We wanted to find the biaxial strain in its plane at which the mean nearest-neighbour distance of W2Se3S (single layer) came to 2.503 Å, within 0.001 Å, and answered this with SCAN calculations in VASP. Only -0.5, 0, +0.5 and +1 % were open to calculation, so the answer had to be chosen from among these values.

Starting at 0 %, we found 2.500 Å. Given a value that was too low, and given that stretching a crystal usually moves its atoms apart, the search moved to +0.5 %. The calculation returned 2.503 Å. This was within the tolerance of the target, and the search ended after two runs.